We sought the pressure at which the lattice parameter c of La2Y2Si3 (P-6m2) reached 10.829 Å to within 0.020 Å, using r2SCAN calculations in VASP. Runs were possible only at 0, 1.5, 3 and 4.5 GPa.

At 0 GPa, the first result was 11.243 Å. The result so far was too high. It is known that pressure usually shortens the lattice parameters, so 3 GPa was chosen next and gave 10.947 Å. From a straight line through the last two points, the target lay at about 4.2 GPa. The run at 4.5 GPa, the nearest setting, gave 10.819 Å. It was within the tolerance, so the search stopped there.